Find the thickness of a film with (001) faces at which SrF2 (Pnma) has a minimum direct gap of 8.855 eV, within 0.030 eV. The runs use PBE0@PBE in GPAW 26.7.0. A separate method, PBEsol, was used to relax the structures first. Runs are possible only at 3.7, 7.4, 11.1 and 14.8 Å.

A first run at 14.8 Å yields 8.774 eV.

Since the first run sat at the end of the range and came out too low, the search can move in one direction only. Step: 11.1 Å, giving 8.851 eV. This matches 8.855 eV within the tolerance, which ends the search.